**Tuning the lattice parameter a of LiCuAgS2 (I-4m2) through the pressure**

At which pressure does the lattice parameter a of LiCuAgS2 (I-4m2) reach 3.607 Å, within 0.007 Å? We answer this with a series of PBEsol calculations in CP2K 2026.2. Runs were possible at 0, 2, 4 and 8 GPa and at no other settings, which limits the question to these points.

The search opens with a run at 0 GPa, which gives 3.648 Å. The value so far was too high. Because pressure usually shortens the lattice parameters, the next run used 4 GPa, which gave 3.574 Å. The straight line through the two latest points crosses the target at about 2.2 GPa, and the nearest available setting, 2 GPa, yields 3.609 Å. This meets the target of 3.607 Å within the tolerance, and the search stops.